To find which of 11 crystals of space group C222 comes within 0.09 of an electronic permittivity of 3.87, I ran PBE in VASP for one candidate at a time.

Previous calculations provide the minimum direct gap for all candidates, as follows:

| candidate | minimum direct gap (eV) |
|---|---|
| Zr2HfTiO8 | 3.0 |
| Hf2GeO6 | 4.5 |
| Si2SnO6 | 3.2 |
| ZrTi2O6 | 3.7 |
| ZrHfTi2O8 | 2.2 |
| GeC2O6 | 4.0 |
| TiC2O6 | 2.8 |
| HfSi2O6 | 5.2 |
| TiSi2O6 | 4.1 |
| Ti2GeO6 | 3.7 |
| TiGe2O6 | 4.0 |

Among crystals of space group C222, a larger minimum direct gap has mostly gone with a lower electronic permittivity in earlier results. That guided the choice here. Si2SnO6 comes first. The calculation gives 2.56. That is too low, so the next candidate has a smaller minimum direct gap: TiC2O6, at 2.8 eV. It gives 3.93. The result for TiC2O6, 3.93, meets the target of 3.87. That took two runs.